Take SiO2 (P3_221). Which strain along [0001] under uniaxial stress gives it a minimum optical phonon frequency of 117.52 cm⁻¹, to within 0.50 cm⁻¹? We'll find out by running PBEsol in VASP. The choices are 0, +0.75, +1.5 and +2.25 %. Those are the only settings we can run.

First run: 0 %. Result: 121.29 cm⁻¹. Too high at the extreme setting. So we can drop that end and look only the other way. +1.5 % is next. The result is 117.25 cm⁻¹. That is within the tolerance. We stop here.